# Screening of crystals of three elements for a specified effective electron mass

Which of the 9 crystals of three elements has an effective electron mass of 0.436 mₑ, within 0.020 mₑ? To answer this, candidates were calculated one after another with WC in SIESTA. Values of minimum direct gap for each candidate, taken from earlier calculations, are listed below.

```
candidate         structure  minimum direct gap (eV)
MgSiAs2               I-42d                     1.24
Na4HgAs2               R-3m                     0.71
ZnCO3                  R-3c                     4.75
SrZrO3     cubic perovskite                     3.54
Hf3Si3N8                 Pm                     2.16
CsLi3S2               P-3m1                     2.86
Mg3ZnSe4               P3m1                     2.00
CuAuI2                 P3m1                     0.51
BaSrF4               P4/mmm                     6.88
```

For crystals of three elements, previous calculations indicate that those with a larger minimum direct gap mostly also have a larger effective electron mass, and the next candidate was chosen on this basis.

We began with CuAuI2, for which the effective electron mass was calculated to be 0.090 mₑ. With the result below the target, the search moved to ZnCO3, whose minimum direct gap is larger at 4.75 eV, and obtained 0.703 mₑ. Linear estimation from the two most recent results points to a minimum direct gap of about 2.90 eV. Among the remaining crystals, CsLi3S2, with 2.86 eV, is closest and gave 0.389 mₑ. A straight line through the last two results places the target at a minimum direct gap of about 3.14 eV. Of the remaining candidates, SrZrO3 (3.54 eV) comes closest, and it gave 0.477 mₑ. On the basis of the results obtained so far and the rule that guided the search, the sought crystal should have a minimum direct gap between 2.86 eV and 3.54 eV. None of the untried candidates falls within this range. The closest value found was that of SrZrO3, at 0.477 mₑ.